Which of the crystals of four elements has the band gap we are after

The question was which of 10 crystals of four elements has a band gap of 2.936 eV, within 0.100 eV. I calculated the band gap one candidate at a time with r2SCAN in Quantum ESPRESSO. All structures had been relaxed beforehand with PBEsol.

Below is the mean atomic mass of each candidate, which was known beforehand.

| candidate | mean atomic mass (u) |
|---|---|
| ZrTiPdSi3 (Amm2) | 55.0 |
| Zr3Hf2Ti3N8 (P2/m) | 55.4 |
| MnFeCoNi (P4mm) | 57.1 |
| Mg2CrMoO8 (Amm2) | 27.0 |
| Li2TaOsO6 (R3) | 48.1 |
| Sr2ZrTiO6 (I4/m) | 41.0 |
| Ba2SrSc2S6 (I4mm) | 58.6 |
| LaYCo2Si2 (P4mm) | 67.0 |
| Ti2ZnCdO6 (R3) | 37.0 |
| MnFePdPt (Pmmm) | 103.1 |

For crystals of four elements, previous results suggest that the mean atomic mass and the band gap mostly move in opposite directions. Candidates with a higher mean atomic mass should therefore have a smaller band gap, and I chose on that basis.

First up was Zr3Hf2Ti3N8, with a result of 0.000 eV.

That is too low, so the next candidate needed a lower mean atomic mass: Mg2CrMoO8, with 27.0 u. It gave 3.002 eV.

Since this is within the tolerance, this crystal is the answer, found after two runs.